Lattice parameter c of InAlSb2 (R3m) as a function of pressure

Calculations with MACE-MPA-0 in MACE are used to find the pressure that brings the lattice parameter c of InAlSb2 (R3m) to 22.106 Å within 0.010 Å. Only the following settings can be evaluated: 0, 0.5, 1, 1.5 and 2 GPa.

The starting point is 1.5 GPa. The result there is 21.959 Å.

At this stage the result is too low. It is known that pressure usually shortens the lattice parameters. The search therefore moves to 0.5 GPa, where the value is 22.101 Å.

The result is close enough to the target, and the search stops after two runs.